The question is which biaxial strain in the (001) plane brings the mean nearest-neighbour distance of InAs (zinc blende) to 2.6579 Å, within 0.0010 Å. Each run uses MACE-MPA-0 in MACE. Runs can be made at -4.5, -3, -1.5 and 0 % and at no other settings.

At -1.5 %, the result is 2.6738 Å. The current value is too high. As stretching a crystal usually moves its atoms apart, the search steps to -4.5 % and obtains 2.6579 Å. That meets the target of 2.6579 Å within tolerance. The search stops here, after two runs.